The question is which of 8 crystals of three elements has a density of 2.285 g/cm³, within 0.100 g/cm³. We calculate the density with PBE+D3 in SIESTA, one candidate at a time. The following table lists the mean atomic mass of each candidate, known before the search.

```
candidate	structure	mean atomic mass (u)
NaNO3	R-3c	17
LiH2N	P4_2/ncm	6
SbSI	Pnma	94
In7As2P5	Imm2	79
InCuO2	P6_3/mmc	53
AlIn2N3	P3m1	50
MgGeN2	Pna2_1	31
Mg3Al2O6	R3m	20
```

Earlier results for crystals of three elements show that those with a higher mean atomic mass mostly have a higher density. We use this to guide the choice of candidates.

1. The search begins with AlIn2N3, with a density of 5.833 g/cm³.
2. That is too high, so the next candidate should have a lower mean atomic mass. We chose LiH2N, whose mean atomic mass is 6 u, and it gives 1.375 g/cm³.
3. Drawing a straight line through the last two results, we expect the target at a mean atomic mass of roughly 15 u. NaNO3, with 17 u, is the nearest remaining candidate and gives 2.246 g/cm³.

This crystal meets the target within the tolerance, so no further candidates were needed after three runs.